We search among 14 crystals of space group Cm for one whose shear modulus equals 15.1 GPa to within 1.0 GPa. Each candidate is calculated in turn, using PET-OMat-S+D3(BJ) in UPET 0.3.1. The table below lists, for each candidate, the mean nearest-neighbour distance obtained in earlier calculations.

```
candidate      mean nearest-neighbour distance (Å)
Al2Ga5InSb8                                   2.67
Al2Ga5InP8                                    2.37
Cd4HgTe2Se3                                   2.69
In3Se2S                                       2.60
Ti3VO8                                        1.85
Al2Ga5InAs8                                   2.47
GaIn4AsP4                                     2.49
Hf3Se5S                                       2.62
Al3Ga2InSe4S2                                 2.42
AlGa4As4P                                     2.42
In8Te2Se3S3                                   2.64
Al2InSb2As                                    2.57
Sn3SeS5                                       2.59
Sb4Te3S3                                      2.80
```

Earlier results for crystals of space group Cm show that those with a larger mean nearest-neighbour distance mostly have a lower shear modulus. This trend guides the choice of which candidate to try next.

1. For the first candidate, Sn3SeS5, the shear modulus is found to be 19.7 GPa.
2. Because the last value is too high, the next candidate should have a larger mean nearest-neighbour distance. Cd4HgTe2Se3, at 2.69 Å, is chosen and yields 12.5 GPa.
3. The linear estimate based on the two most recent results is a mean nearest-neighbour distance of about 2.65 Å. In8Te2Se3S3 comes closest among the remaining crystals, at 2.64 Å, and gives 12.3 GPa.
4. In8Te2Se3S3 brings the value further from the target, contrary to the guide. The mean nearest-neighbour distance is therefore not all that counts, and the search continues. Being below the target, the result points toward a smaller mean nearest-neighbour distance, so we calculate In3Se2S (2.60 Å) and find 16.0 GPa.

This is within the tolerance around the target of 15.1 GPa, so the crystal sought has been found.